Searching among films with (110) faces that contain oxygen for a chosen electron affinity

Which of 9 films with (110) faces that contain oxygen has an electron affinity of 4.6 eV, within 0.2 eV? To answer this, PBEsol calculations are run in Quantum ESPRESSO on one candidate after another. Earlier calculations give the band gap for each candidate, as shown in the following table.

```json
[
  {"candidate": "ScPO4(110)", "crystal structure": "I4_1/amd", "film": "4.7 Å", "band gap (eV)": 4.2},
  {"candidate": "MgV2O6(110)", "crystal structure": "C2/m", "film": "13.0 Å", "band gap (eV)": 2.2},
  {"candidate": "BeO(110)", "crystal structure": "P4_2/mnm", "film": "8.2 Å", "band gap (eV)": 5.4},
  {"candidate": "TaRhO4(110)", "crystal structure": "I4_1md", "film": "4.7 Å", "band gap (eV)": 0.9},
  {"candidate": "ZrSiSO3(110)", "crystal structure": "–", "film": "9 Å, S at the surface", "band gap (eV)": 2.1},
  {"candidate": "LaSO(110)", "crystal structure": "Cmce", "film": "5.4 Å", "band gap (eV)": 2.1},
  {"candidate": "GeO2(110)", "crystal structure": "C222_1", "film": "13.2 Å", "band gap (eV)": 0.7},
  {"candidate": "NbCoO4(110)", "crystal structure": "C2/m", "film": "10.8 Å", "band gap (eV)": 0.2},
  {"candidate": "TiO2(110)", "crystal structure": "–", "film": "12 Å, O at the surface", "band gap (eV)": 2.3}
]
```

Earlier results for films with (110) faces that contain oxygen indicate that a larger band gap mostly goes together with a smaller electron affinity. The choice of candidates was based on this. The first candidate is MgV2O6(110), and its electron affinity comes out as 5.2 eV. Since the result lies above the target, the next candidate should have a larger band gap. This is TiO2(110), with 2.3 eV, and its calculation gives 4.5 eV. This value meets the target within the tolerance, so this crystal is the one being looked for.